Which of the crystals that contain hydrogen has the Debye temperature we want

Goal: find, among 14 crystals that contain hydrogen, a crystal with a Debye temperature of 242 K, within 10 K. We run PET-OMAD-S in UPET on one candidate at a time.

The table below collects the volume per atom of the candidates, as found in earlier calculations.

| candidate | structure | volume per atom (Å³) |
|---|---|---|
| InHO2 | Pmn2_1 | 9.94 |
| HfH2 | I4/mmm | 8.48 |
| Sr5Ge3H | I4/mcm | 27.83 |
| Na4H3F | Pm-3m | 13.36 |
| AgHF2 | R-3m | 13.81 |
| Ba3Al3Si2GeH3 | R3 | 20.49 |
| BaAlGeH | P3m1 | 20.75 |
| K2HCl | P4/mmm | 27.91 |
| LiNiH2 | P4/mmm | 6.15 |
| RbKH2 | P4/mmm | 24.17 |
| SrGaSnH | P3m1 | 21.15 |
| KHF2 | I4/mcm | 13.36 |
| NaHF2 | I4/mcm | 9.90 |
| Cs3RbH4 | Pm-3m | 29.44 |

Here's a helpful pattern: among crystals that contain hydrogen, the volume per atom and the Debye temperature tend to move in opposite directions. A larger volume per atom mostly means a lower Debye temperature.

1. The first candidate is Cs3RbH4, which gives 155 K.
2. Since the result is below the target, we pick RbKH2 with its smaller volume per atom of 24.17 Å³. That gives 242 K.

This one meets the target of 242 K within the tolerance, which makes it the crystal we were after.